At which biaxial strain in the (001) plane does the mean nearest-neighbour distance of FeNi3 (Cu3Au type) come to 2.3935 Å, within a tolerance of 0.0060 Å? To answer this, a series of PBE calculations was run in VASP. Calculations are available only at -4.5, -3, -1.5 and 0 %, so the answer can be given only in terms of these settings.

The first run, at 0 %, gives 2.5041 Å. It is established that stretching a crystal usually moves its atoms apart. As the value found up to this point is too high, the search continued at -3 %, where the calculation gave 2.4290 Å.

A linear estimate from the two latest runs gives about -4.4 % for the target, and the nearest available setting, -4.5 %, produces 2.3914 Å. The target is met at -4.5 %, where the value comes to 2.3914 Å, and three runs were needed in all.

The table below summarises these runs, each listed in its place in the sequence of the work.

| strain (%) | mean nearest-neighbour distance (Å) |
|---|---|
| 0 | 2.5041 |
| -3 | 2.4290 |
| -4.5 | 2.3914 |